Target volume per atom for ZnSe (zinc blende), varying the biaxial strain in the (111) plane

For ZnSe (zinc blende), the biaxial strain in the (111) plane is varied until the volume per atom is 22.06 Å³ within 0.06 Å³. Each run is a PET-OMat-S+D3(BJ) calculation in UPET. We can run at -2, -1, 0, +1 and +2 %, nothing in between.

A first calculation at 0 % yields 22.67 Å³. Current result too high, and stretching a crystal usually gives it more volume, so the search moves to −2 %. Result: 22.07 Å³. This is within the tolerance, so the search ends.